Question: which of the 13 crystals of space group C2/m that contain tellurium reaches a bulk modulus of 27 GPa, within 1 GPa? It is answered by calculating one candidate at a time with PET-OMat-S in UPET.

From earlier calculations, the candidates have the mean nearest-neighbour distances shown in the table.

| candidate | mean nearest-neighbour distance (Å) |
|---|---|
| AlGaInTe3 | 2.9224 |
| Mg6Te5Se | 2.8811 |
| Nb5Te2S2 | 2.6125 |
| Sn5TeSe4 | 3.0240 |
| Ge5TeSe4 | 2.8004 |
| Pb5TeSe4 | 3.1129 |
| Pb7Te6Se | 3.2242 |
| Tl2BiSbTe4 | 3.2089 |
| FeCo2Te4 | 2.5654 |
| Pb4TeSeS2 | 3.0559 |
| Mg6TeSe5 | 2.7278 |
| Sn5Te4Se | 3.1254 |
| GeSn4PbTe6 | 3.1285 |

Earlier results for crystals of space group C2/m that contain tellurium show that those with a larger mean nearest-neighbour distance mostly have a lower bulk modulus. This guides the choice of the next candidate. The search begins with Ge5TeSe4, which gives 48 GPa. The result lies above the target, so Pb4TeSeS2, whose mean nearest-neighbour distance is larger at 3.0559 Å, is tried. It gives 47 GPa. To bring the value down, Tl2BiSbTe4 is taken next, since its mean nearest-neighbour distance is larger (3.2089 Å). The result is 27 GPa. Since this result meets the target within the tolerance, this crystal is the answer.